**Minimum direct gap of Si2GeC5 (Cm) as a function of strain along [100] under uniaxial stress**

Sought: the strain along [100] under uniaxial stress that gives Si2GeC5 (Cm) a minimum direct gap of 1.70 eV ± 0.01 eV. Method: LDA. Program: CP2K. All structures had been relaxed with r2SCAN before these calculations. Calculations are available only at -2, -1, 0, +1 and +2 %.

Run 1: 0 %, result 1.83 eV.

This is too high. The direction of the dependence is not yet known, so a second run is made at +2 %. It gives 1.70 eV. This meets the target within the tolerance. No further runs were made.